# Search over share of Zr replaced by Hf for the formation energy of Zr3TiO8 (I-42m)

Calculations with PBE in CP2K were used to find the share of Zr replaced by Hf at which the formation energy of Zr3TiO8 (I-42m) came to −3.3911 eV/atom, to within 0.0060 eV/atom. Runs were available for 0, 33.3, 66.7 and 100 %, and only for these.

The search began at 0 %, which gave −3.3157 eV/atom. With the first run at the end of the range and its value too high, only one direction was left to search. The run at 33.3 % followed and returned −3.3526 eV/atom. The straight line through the last two points crossed the target at about 68 %. At 66.7 %, the nearest setting, the result was −3.3934 eV/atom. This lay close enough to −3.3911 eV/atom, and the search was ended after three runs.